Here is how I found the pressure at which NbSbTe4 (P-6m2) has a density of 7.95 g/cm³, to within 0.04 g/cm³. All runs were done with PBE+D3(BJ) in the unnamed code. Runs are possible only at 0, 1, 2 and 4 GPa, so that is the set of settings to choose from.

I started at 0 GPa and got 7.24 g/cm³. The value so far was too low, and since pressure raises the density, the next setting had to lie on the side that corrects this. I chose 1 GPa, which gave 7.48 g/cm³.

A linear estimate from the last two runs gives roughly 3.0 GPa, and since 2 GPa is the nearest available setting, I ran that and obtained 7.66 g/cm³. The last two runs, joined by a straight line, point to about 3.6 GPa. I ran the nearest setting available, 4 GPa, which came out at 7.96 g/cm³. Since this lies within the tolerance, the search was complete after four runs.